We search 13 crystals that contain selenium for a band gap of 4.8 eV, within 0.1 eV, calculating one candidate after another with HSE06 in VASP. Before these calculations, the structures had been relaxed with PBEsol. This table gives the known mean atomic mass for every candidate.

| candidate | structure | mean atomic mass (u) |
|---|---|---|
| Ge2SnSe3 | P3m1 | 83.48 |
| NiSe2 | Pa-3 | 72.21 |
| Cd5Te2Se2S | R3m | 100.73 |
| Pb3SeS2 | P2/m | 127.45 |
| ZnHgTeSe | P3m1 | 118.14 |
| Zn2CdHgTe2Se2 | Pmm2 | 107.11 |
| Na7LiSe4 | P-43m | 40.31 |
| Sr4SeS3 | Pm-3m | 65.70 |
| K5AgSe3 | P-62m | 60.03 |
| SnPb3Se4 | Pm-3m | 132.02 |
| CdSeO3 | Pnma | 47.88 |
| Ca2MgSe3 | Immm | 56.90 |
| BaZrSeO2 | P4/mmm | 67.90 |

In earlier results for crystals that contain selenium, the band gap was mostly smaller where the mean atomic mass was higher. This tells us which candidate to try next. We start with SnPb3Se4: 0.0 eV. Since that is too low, we choose CdSeO3, with a lower mean atomic mass of 47.88 u, and obtain 4.8 eV. That is close enough to 4.8 eV. This crystal is the answer, and the search took two runs.